At which pressure does the maximum zone-centre phonon frequency without LO shift of InAlN2 (P3m1) reach 728.9 cm⁻¹, within 2.0 cm⁻¹? Calculations with PBE in GPAW 26.7.0 answer this. The available settings are limited to 0, 1.5, 3, 4.5 and 6 GPa.

The search starts at 1.5 GPa. The result is 700.9 cm⁻¹. The result lies below the target. The direction is not yet known from a single run. A second run at 0 GPa gives 691.4 cm⁻¹. A linear estimate from the last two runs puts the target at about 5.9 GPa. The closest setting on offer is 6 GPa. It gives 728.1 cm⁻¹. This matches the target of 728.9 cm⁻¹ within the tolerance. The search stops here.